Here is how I searched the 12 crystals that contain germanium for one with a minimum direct gap of 1.433 eV, to within 0.200 eV. Each minimum direct gap was calculated separately with TASK in GPAW. For the structures, I took the ones previously relaxed with r2SCAN.

For every candidate the mean atomic mass was already available, as the table below shows.

\begin{tabular}{lrr}
\hline
candidate & structure & mean atomic mass (u) \\
\hline
Hf2SiGeO8 & I-4 & 49 \\
SiGe2 & P3m1 & 58 \\
Ge2SeS & R-3m & 64 \\
GeSe & rock salt & 76 \\
Ge4Sn3Te6Se & Cm & 107 \\
MgGeN2 & R-3m & 31 \\
Si7Ge & I-42m & 34 \\
Cu2HgGeS4 & I-42m & 66 \\
Si3Ge4Sn & Amm2 & 62 \\
Hf2SiGeO8 & I-4m2 & 49 \\
HfGeO4 & Cmmm & 53 \\
TiGeO4 & I4\_1/a & 31 \\
\hline
\end{tabular}

In earlier results for crystals that contain germanium, the ones with a higher mean atomic mass mostly have a smaller minimum direct gap, so I picked candidates with that in mind. My first choice was MgGeN2, and its minimum direct gap turned out to be 4.364 eV. Being too high, the result pointed to a crystal with a higher mean atomic mass. That was SiGe2, at 58 u, with a result of 1.423 eV. That makes this crystal the one being looked for, and the search stops here.